The mean nearest-neighbour distance of ZnCdSe2 (P3m1) should come to 2.5903 Å, within 0.0020 Å. The question is which biaxial strain in the (0001) plane achieves this. Runs with MACE-MPA-0 in MACE are used to find out. The search is limited to 0, +1.2, +2.4 and +3.6 %. Runs cannot be made at any other setting.

The first run is at 0 %. It gives 2.5591 Å. The value so far is too low. It is known that stretching a crystal usually moves its atoms apart. The next setting is therefore +1.2 %. It gives 2.5691 Å.

A straight line through the last two runs reaches the target at about +3.7 %. The nearest available setting is +3.6 %. It gives 2.5892 Å. This is within the tolerance. The search ends.

The following table gathers every run from the text. Each appears in the order it was made.

```
strain (%)	mean nearest-neighbour distance (Å)
0	2.5591
1.2	2.5691
3.6	2.5892
```